## Finding the biaxial strain in the (0001) plane that gives BaTiO3 (R3m) a chosen band gap

Suppose we need the band gap of BaTiO3 (R3m) to be 2.51 eV, to within 0.01 eV. At which biaxial strain in the (0001) plane does that happen? Calculations with AM05 in VASP 6.6.1 can tell us. You cannot pick any value you like here. Runs are possible at -1, 0, +1 and +2 %, and at no other settings.

Our first try is at 0 %, and it gives 2.39 eV. Since the result is too low and a single run cannot show the direction, we try +2 % next, which gives 2.51 eV. This result is close enough to the target of 2.51 eV, and the search stops here after two runs.